The question addressed here is what biaxial strain in the (001) plane gives WO3 (ReO3 type) a maximum zone-centre phonon frequency without LO shift of 573.2 cm⁻¹, to within 0.4 cm⁻¹. Each step is a calculation with PBEsol, carried out in VASP 6.6.1. The available settings are limited to 0, +0.8, +1.6 and +2.4 %.

Starting at 0 %, the value obtained is 582.2 cm⁻¹. The first run used a setting at one end of the available range, and its value was too high. Only settings on one side therefore remain, and the next is +0.8 %, which gives 579.4 cm⁻¹. A straight line through the last two runs reaches the target at about +2.57 %. The nearest available setting is +2.4 %, which gives 573.4 cm⁻¹. As this is close enough to the target of 573.2 cm⁻¹, no further runs were needed.

For reference, the runs are summarised below in the order in which they were performed.

```
strain (%)  max. phonon at Γ, no LO shift (cm⁻¹)
0                                          582.2
0.8                                        579.4
2.4                                        573.4
```